**Matching a target electron affinity within a set of films that contain sulfur**

The aim of this numerical experiment is to find, among 8 films that contain sulfur, one whose electron affinity is 3.79 eV within 0.06 eV. The electron affinity is calculated with HSE06 in VASP, one candidate at a time. The structures used here were not relaxed in the present calculations but had previously been relaxed with PBEsol.

For each candidate, the band gap is already known from previous calculations, as the table shows.

\begin{tabular}{lrrr}
\hline
candidate & crystal structure & film & band gap (eV) \\
\hline
Ba6Sr5Pb4S15(100) & – & 11 Å, Pb at the surface & 1.634 \\
GeSnTeS(11-20) & R3m & 4.2 Å & 1.590 \\
KHS(100) & P2\_1/m & 8.4 Å & 3.991 \\
MgCdTeS(11-20) & R3m & 4.3 Å & 3.475 \\
GePbSeS(100) & Pmn2\_1 & 10.2 Å & 0.875 \\
ZnBe3Se2S2(11-20) & R3m & 5.4 Å & 2.850 \\
Os3Se4S2(001) & – & 9 Å, S at the surface & 0.848 \\
SnSeS(110) & I4\_1md & 7.9 Å & 1.521 \\
\hline
\end{tabular}

In earlier results for films that contain sulfur, those with a larger band gap have mostly shown a smaller electron affinity, and the selection of candidates relies on this.

The calculation for SnSeS(110), the first candidate, yields 4.82 eV.

The result is above the target, so we continue with ZnBe3Se2S2(11-20), a candidate with a larger band gap (2.850 eV), and obtain 3.84 eV.

This crystal thus meets the target within the tolerance, which concludes the search after two runs.